Which of 11 crystals of four elements has a maximum zone-centre phonon frequency without LO shift of 423 cm⁻¹ (tolerance 20 cm⁻¹)? Candidates are evaluated sequentially with PBE in Quantum ESPRESSO 7.5. From earlier calculations, the candidates have the following volumes per atom:

| candidate | structure | volume per atom (Å³) |
|---|---|---|
| GaInAsP | Pmm2 | 24.968 |
| Cs2NaInCl6 | Fm-3m | 31.060 |
| BaHfMoO6 | F-43m | 14.617 |
| MgZnHgTe3 | P3m1 | 33.636 |
| Ca2Zn2SeS3 | P3m1 | 26.253 |
| AlGaInP3 | Imm2 | 22.637 |
| CaHClO | P6_3mc | 16.428 |
| BaTiSO2 | Pm | 18.551 |
| SrMoGeO6 | P312 | 13.744 |
| YScAlN3 | P3m1 | 11.537 |
| GaInAsP | P3m1 | 25.055 |

The selection is guided by earlier results for crystals of four elements: in these, the maximum zone-centre phonon frequency without LO shift mostly falls as the volume per atom rises. The first calculation, for GaInAsP (Pmm2), yields 307 cm⁻¹. The last value lies below the target. Moving to a smaller volume per atom, BaTiSO2 (18.551 Å³) is calculated, and 754 cm⁻¹ is obtained. A linear estimate in volume per atom gives about 23.303 Å³. The best match left is AlGaInP3 (22.637 Å³), with 417 cm⁻¹. As this result lies within tolerance of the target value, this crystal is the one sought.